Calculations with PBE in CP2K 2026.2 were used to locate the biaxial strain in the (001) plane at which the band gap of SiGe5N8 (Pm) came to 2.03 eV, within 0.03 eV. Only the settings 0, +1, +2 and +3 % were available for the calculations.

The search began at 0 %, which gave 2.17 eV. With the first result too high at an end of the available range, all remaining candidates lay on a single side. +2 % was tried next and gave 1.83 eV. Drawing a straight line through the last two points gave an estimate of about +0.8 %. The nearest available setting was +1 %, which gave 2.01 eV. This met the target of 2.03 eV within the tolerance, completing the search after three runs.